Among 13 single layers, which one has an ionisation energy of 5.1 eV, within 0.1 eV? revTPSS calculations in VASP 6.6.1 are run for one candidate at a time. Before these calculations, all structures had been relaxed with r2SCAN. Earlier calculations give the band gap of each candidate:

```
candidate    band gap (eV)
Sc4Te3Se3              0.6
CaMg2Cl6               5.8
Hf2SeS3                1.0
CaMg4ZnCl12            5.2
Al2TeSe                2.1
AlTe                   2.0
YCl3                   5.3
Zn3CoBr8               1.2
CdMoSeO6               3.5
AlSe                   2.2
CrCl3                  2.3
Zr4TeSe3S4             0.4
ZrSeS                  0.7
```

Trend for single layers: larger band gap, mostly higher ionisation energy. Used to guide the search.

The first candidate is Al2TeSe. Its ionisation energy is 5.4 eV. Above the target. A smaller band gap is needed, so AlTe comes next, with 2.0 eV. Its result is 5.2 eV. That matches 5.1 eV. Search done after two runs.